**Searching among crystals that contain iron for a target net spin moment per atom**

Among 9 crystals that contain iron, we look for a net spin moment per atom of 2.00 μB, allowing a tolerance of 0.06 μB. The net spin moment per atom is computed with LDA in VASP, one candidate at a time.

Values of the density of states near the Fermi level are already available for all candidates from earlier calculations and are summarized in the following table.

```
candidate	DOS within 0.2 eV of the Fermi level (states/eV per atom)
Fe4Co3Pd (Im-3m)	1.21
Fe2NiPdPt2 (Cm)	0.98
SrHfFe2O6 (P4/mmm)	0.56
FePd (CsCl type)	1.54
CsLuFeO3 (Imm2)	0.61
Fe3NiB2 (Fmm2)	1.03
Fe3RuPb4 (R3)	1.05
Fe3Rh (R-3m)	1.09
Mn3Cd2Fe3 (P-6m2)	1.14
```

The choice of the next candidate follows a tendency seen in earlier results for crystals that contain iron, where a higher density of states near the Fermi level mostly goes with a larger net spin moment per atom. A first calculation for Fe2NiPdPt2 yields 1.19 μB. Because this is too low, the search moves to Fe4Co3Pd, a crystal with a higher density of states near the Fermi level of 1.21 states/eV per atom. Its result is 2.02 μB. This crystal matches the target of 2.00 μB within the tolerance and is the one that was looked for.